Task for Cd3Cu3P4 (P-42m): tune the pressure until the change in volume per atom hits -2.174 %, within 0.300 %. All runs use PET-OMAD-S in UPET. We can run the calculations only at 2, 4, 6 and 8 GPa.

We start at 6 GPa and get -6.158 %. The result lies below the target. To find out which way to go, we run at 2 GPa and get -2.314 %. This is within the tolerance, so the search stops here.